### Screening crystals that contain silver for a specified Young's modulus

Problem: 15 crystals that contain silver are candidates for a Young's modulus of 17.54 GPa, within 4.00 GPa. We calculate them one by one with PBE in VASP. Start from formation energy, known for each candidate from earlier calculations.

```
candidate,structure,formation energy (eV/atom)
Al2CuAgO4,P-6m2,-2.0269
LiAgCl2,Pmn2_1,-1.1655
CoAg3,Cu3Au type,0.3548
Na3Li4AgS4,P-43m,-1.0201
MgAlAg2,Heusler,-0.1865
Na3Li4AgSe4,P-43m,-0.9937
Fe2CoAg,Pmmm,0.2316
NbAg3S4,P-43m,-0.5014
SrZrAg2Se4,Cmm2,-1.0077
NaAgTe,P4/nmm,-0.5484
KAg2PS4,I-42m,-0.4850
Li2MgAg,P4/mmm,-0.1711
LiAgCl2,P3m1,-1.1590
Al3NiAg2,P4/mmm,-0.2295
LiAgBrCl,P4/mmm,-1.0388
```

For crystals that contain silver, earlier results show that those with a higher formation energy mostly have a higher Young's modulus, so the choice follows formation energy.

The first candidate is NaAgTe, with a Young's modulus of 30.79 GPa.

Since the value is too high, Na3Li4AgSe4 follows, its formation energy being lower at −0.9937 eV/atom. It yields 32.65 GPa.

With Na3Li4AgSe4, the result departs from the target despite the rule of thumb. Formation energy is therefore not everything, and we proceed. Since the value is too high, LiAgCl2 (Pmn2_1) follows, its formation energy being lower at −1.1655 eV/atom. It yields 16.20 GPa.

This crystal meets the tolerance and ends the search.